**The density of states near the Fermi level of crystals that contain tellurium and the search for a target value**

The aim is to find, among 9 crystals that contain tellurium, a crystal whose density of states near the Fermi level is 0.50 states/eV per atom within 0.02 states/eV per atom. Each candidate is calculated in turn with AM05 in Quantum ESPRESSO. The structures used here had earlier been relaxed with PBEsol.

The mean atomic mass of each candidate is already known:

| candidate | structure | mean atomic mass (u) |
|---|---|---|
| CrCoTe2 | P-3m1 | 92 |
| Cu4Te3Se | P-6m2 | 89 |
| Fe4Te3Se | P-6m2 | 86 |
| Mn4Te3Se | P-6m2 | 85 |
| V2TeSe | P-6m2 | 77 |
| CdHg3TeS3 | Pmm2 | 117 |
| CuBiTe2 | R3m | 132 |
| MnCrTe2 | P-3m1 | 91 |
| MnCoTeSe | P3m1 | 80 |

Earlier results for crystals that contain tellurium link mean atomic mass and density of states near the Fermi level: where the mean atomic mass is higher, the density of states near the Fermi level is mostly lower. This rule guides the search.

1. The search starts with CuBiTe2, which gives 0.38 states/eV per atom.
2. Since the value is too low, CrCoTe2 follows, with its lower mean atomic mass of 92 u. The result is 0.79 states/eV per atom.
3. The last two results, joined by a straight line, suggest a mean atomic mass of about 120 u. Among the remaining crystals, CdHg3TeS3 at 117 u is closest. It gives 0.40 states/eV per atom.

Going by the results so far and the rule that guided the search, the wanted crystal should have a mean atomic mass between 92 u and 117 u. None of the untried candidates lies in that range, so the search ends here. The closest result came from CdHg3TeS3, with 0.40 states/eV per atom.